At which pressure does the density of CdGeAs2 (chalcopyrite) come to 5.38 g/cm³, within 0.08 g/cm³? Calculations with PBEsol, run in the unnamed plane-wave code, are used to answer this. Calculations are possible at -2, 0, 4.5, 22.5 and 30 GPa and at no other setting.

At 4.5 GPa, the first result is 5.94 g/cm³. So far the result is too high. It is known that pressure raises the density. The next setting was therefore 0 GPa, which gave 5.57 g/cm³.

The last two runs, joined by a straight line, point to about −2.3 GPa. At −2 GPa, the nearest available, 5.37 g/cm³ is obtained. The target of 5.38 g/cm³ is met within the tolerance. The search is complete after three runs.